The aim is to find the shear strain between [1-100] and [11-20] that brings the mean nearest-neighbour distance of GaInSbP (P3m1) to 2.545 Å within 0.001 Å. We calculate this with PBEsol in VASP 6.6.1. We compute this quantity only at 0, +1.5, +3 and +4.5 %.

At +4.5 %, the calculation yields 2.537 Å.

The search starts at one end of the range, where the value turns out too low. The remaining settings all lie on one side, and the run with +3 % returns 2.541 Å.

Drawing a straight line through the two latest results places the target at about +1.5 %. At the nearest setting, +1.5 %, we find 2.545 Å.

The result meets the tolerance, and no further runs are needed.